For FeNi3 (Cu3Au type), we search for the share of Ni replaced by Pt that gives a maximum zone-centre vibration frequency of 224.4 cm⁻¹, with a tolerance of 5.0 cm⁻¹. The calculations use PBEsol in the unnamed plane-wave code. The available settings are 0, 33.3, 66.7, 83.3 and 100 %. Nothing in between can be computed.

The first setting is 33.3 %, which gives 277.2 cm⁻¹. That is too high. One run does not tell us which way to go, so we make a second run at 83.3 %, which gives 232.8 cm⁻¹.

Fitting a straight line to the last two points gives about 93 %. The closest setting we can use is 100 %, with a result of 221.0 cm⁻¹. The result lies within the tolerance, which completes the search.